**The elastic constant C33 of crystals of four elements: selecting a candidate with a desired value**

The aim here is to identify, among 9 crystals of four elements, a crystal whose elastic constant C33 equals 346 GPa within 10 GPa. Candidates are calculated one after another with SevenNet-l3i5 in SevenNet.

Earlier calculations provide the formation energy for every candidate, as given in the following table.

| candidate | structure | formation energy (eV/atom) |
|---|---|---|
| In6Sb3As2P | P31m | −0.16 |
| Zn4TeSeS2 | P-4m2 | −0.67 |
| LaTi2TaO8 | I-4m2 | −2.96 |
| AlGaAg2O4 | P-3m1 | −1.59 |
| Zn4SiGeO8 | I-4 | −1.79 |
| Mg2Al3InO8 | R-3m | −2.65 |
| MgScInC | P-6m2 | −0.17 |
| NaYSn2O6 | P4/mmm | −1.98 |
| Sr2Sc2As2C | P-6m2 | −0.55 |

In earlier results for crystals of four elements, the formation energy and the elastic constant C33 mostly move in opposite directions, those with a higher formation energy having a lower elastic constant C33. This serves as a guide to the choice.

The first candidate is NaYSn2O6, for which the elastic constant C33 comes out as 298 GPa.

Being too low, this value points to a crystal with a lower formation energy. Mg2Al3InO8, with −2.65 eV/atom, is calculated next and gives 343 GPa.

This crystal is therefore the one sought, and the search ends.